For ScTaGe2O6 (Fm-3m), the pressure is varied until the minimum direct gap equals 1.793 eV within 0.010 eV. Each run uses PBE in CP2K 2026.2. Runs are possible only at the following settings: 0, 4, 8, 12 and 16 GPa.

Starting point: 0 GPa, with a result of 1.620 eV. Because the starting setting lies at the edge of the range and its result is too low, the remaining settings all lie on one side. Of these, 8 GPa is run next and yields 1.741 eV. The last two runs define a straight line that meets the target at about 11.4 GPa. At 12 GPa, the nearest setting available, the result is 1.795 eV. This is within the tolerance of the target, and the search stops after three runs.